# Number of layers as a means of fixing the minimum direct gap of WMoSe4 (Pmmn)

This experiment determines, with PBE in CP2K 2026.2, the number of layers at which WMoSe4 (Pmmn) has a minimum direct gap within 0.020 eV of 1.139 eV. The structures used here come from an earlier relaxation carried out with PBE+D3(BJ). Only the settings 1, 2, 3 and 5 layers are available for the calculations.

First setting: 1 layer. Result: 1.548 eV. The first run used an end setting of the range and its result was too high, so only settings on one side remain. The next is 3 layers, which gives 1.232 eV. The change was in the right sense but too small. A run further along, at 5 layers, yields 1.151 eV. That lies within the tolerance, and no further runs are needed.

The runs described above are listed below in the order in which they were carried out.

```
layers,minimum direct gap (eV)
1,1.548
3,1.232
5,1.151
```